Here we're looking for the biaxial strain in the (001) plane that gives TaNbAs2 (Imm2) a strain normal to the plane of -2.2 %, within 0.2 %. The calculations are done with r2SCAN in VASP. Keep in mind that the choices are -2.4, -1.2, +1.2 and +2.4 %. We can't do a run at any other setting.

We start at +1.2 % and get -1.1 %.

The value so far is too high, and we know that a crystal that is stretched in a plane usually gets thinner across it. That points us to +2.4 %, which gives -2.1 %.

This is close enough to -2.2 %, within the tolerance, so the search is done after two runs.